At which strain along [001] under uniaxial stress does the volume per atom of Al2Cu (I4/mcm) reach 14.82 Å³, give or take 0.01 Å³? Calculations with EAM in LAMMPS can answer that. The choice is limited to the settings that can actually be calculated, namely -1.2, 0, +1.2 and +2.4 %.

We start at 0 % and get 14.72 Å³. The value so far is too low. Since stretching a crystal usually gives it more volume, the next setting to try is +1.2 %, which gives 14.78 Å³. A linear estimate from the last two runs points to about +2.0 %. The nearest setting we can use is +2.4 %, and it gives 14.85 Å³. No setting hits the target. The target of 14.82 Å³ lies between the results for +1.2 % and +2.4 %, two neighbouring settings, yet neither comes within the tolerance. The closest is +2.4 %, at 14.85 Å³. A straight line between the two results would reach the target at about +1.9 %.

All of the runs mentioned so far are collected below, in the order they were done.

```
strain (%)  volume per atom (Å³)
0                          14.72
1.2                        14.78
2.4                        14.85
```